# Biaxial strain in the (111) plane and the density of YPtBi (half-Heusler): locating a target value

We want the density of YPtBi (half-Heusler) to be 11.55 g/cm³, within 0.03 g/cm³. The question is which biaxial strain in the (111) plane gives this. Calculations with LDA in SIESTA answer it. Only the following settings can be computed: -4.5, -3, -1.5 and 0 %.

We start at 0 %. The result is 11.36 g/cm³. We have a value that is too low. It is known that stretching a crystal usually lowers its density. This points to −3 % as the next setting. That run gives 11.75 g/cm³. By a linear estimate, the target is reached at about −1.5 %. We take −1.5 %, the nearest setting. The run gives 11.56 g/cm³. The target of 11.55 g/cm³ is reached within the tolerance. The search ends after three runs.